At which strain along [001] under uniaxial stress does the band gap of ZrSi2Ge4SnO16 (Cm) reach 1.95 eV, within 0.01 eV? We answer this with optB88-vdW calculations in SIESTA. Before these calculations, we relax all crystal structures with r2SCAN. For this question, the workflow performs runs at -2.4, -1.6, -0.8 and 0 % and at no intermediate setting.

The search begins at −2.4 %, with a result of 2.09 eV. Because the first run already sits at an extreme setting and its value is too high, the search can only move in one direction. The next run takes −0.8 % and yields 1.99 eV.

A straight line through the two latest results meets the target near −0.16 %, so the next run uses 0 % and returns 1.95 eV. That is within the tolerance, which ends the search after three runs.